## Biaxial strain in the (0001) plane as a means to set the minimum direct gap of Cu3BiS3 (R-3)

The aim here is to find the biaxial strain in the (0001) plane that gives Cu3BiS3 (R-3) a minimum direct gap of 1.14 eV, within 0.02 eV. All runs use r2SCAN, in VASP 6.6.1. Before these calculations, the structures were relaxed with PBEsol. The available runs are limited to -1.6, -0.8, 0, +0.8 and +1.6 %.

At 0 %, the first run gives 0.99 eV. This lies below the target. To find the direction, a second run is made at +0.8 %. The result is 0.89 eV.

The direction was wrong. The next run is therefore at -0.8 %. It gives 1.09 eV. The direction was right, but the step was too small. A run further on, at -1.6 %, gives 1.15 eV. This lies close enough to the target of 1.14 eV. The search stops after four runs.

The table below lists all runs in the order in which they were made.

| strain (%) | minimum direct gap (eV) |
|---|---|
| 0 | 0.99 |
| 0.8 | 0.89 |
| -0.8 | 1.09 |
| -1.6 | 1.15 |